In this example we search 11 crystals that contain hafnium for one with a formation energy of −2.8966 eV/atom, within 0.0800 eV/atom. Each candidate's formation energy is calculated in turn with PBEsol in VASP 6.6.1.

The table below lists the mean nearest-neighbour distance of each candidate, taken from earlier calculations.

| candidate | mean nearest-neighbour distance (Å) |
|---|---|
| ZrHfSi2 (Pmc2_1) | 2.58 |
| ZrHf3S8 (P2/m) | 2.50 |
| ZrHfSe4 (I4_1/a) | 2.61 |
| HfTi2GeO8 (Pmm2) | 1.93 |
| Hf2ZnHgO6 (R3) | 2.05 |
| HfPtSn (half-Heusler) | 2.78 |
| ZrHfSiO6 (P1) | 1.77 |
| HfNb2VO8 (Cmmm) | 2.01 |
| Hf6O (P-31m) | 2.24 |
| Hf4BS2N (P-3m1) | 2.37 |
| Ba2ZrHfP4 (P4mm) | 2.62 |

In earlier results for crystals that contain hafnium, the mean nearest-neighbour distance and the formation energy mostly rise together, with a larger mean nearest-neighbour distance going with a higher formation energy. This tells us which candidate to pick.

First, ZrHfSe4: the calculation gives −1.0766 eV/atom. Too high. Following the rule of thumb, we move to a smaller mean nearest-neighbour distance and try HfNb2VO8 (2.01 Å), which gives −2.8618 eV/atom. The result is near enough to −2.8966 eV/atom, and this crystal is the one we wanted.